**The mean nearest-neighbour distance of GdAgGe (P-62m) as a function of biaxial strain in the (0001) plane**

At which biaxial strain in the (0001) plane does the mean nearest-neighbour distance of GdAgGe (P-62m) reach 2.8236 Å, within 0.0020 Å? We answer this with PBEsol calculations in VASP. Only the settings -0.8, 0, +0.8 and +1.6 % are available for runs.

Starting at 0 % gives 2.7968 Å.

So far the result is too low. We know that stretching a crystal usually moves its atoms apart. This points to +0.8 % as the next setting, which gives 2.8107 Å.

The last two runs define a line that meets the target near +1.54 %. Running at +1.6 %, the nearest setting, gives 2.8243 Å.

This meets the target of 2.8236 Å within the tolerance, and the search stops.